The share of P replaced by N is sought at which AlP (zinc blende) has a Debye temperature of 525 K within 20 K. Each run is a PBEsol calculation in Quantum ESPRESSO. The choice of setting is restricted to 0, 25, 50, 75 and 100 %.

The search begins at 25 %, giving 592 K. Too high, with no direction known from one run. A second run at 75 % gives 749 K. A straight line through the last two runs reaches the target at about 4 %. The nearest available setting, 0 %, gives 536 K. The target 525 K is met within the tolerance, which ends the search after three runs.

The runs are given below in the sequence in which they were performed.

```
share replaced (%)  elastic Debye temperature (K)
25                                            592
75                                            749
0                                             536
```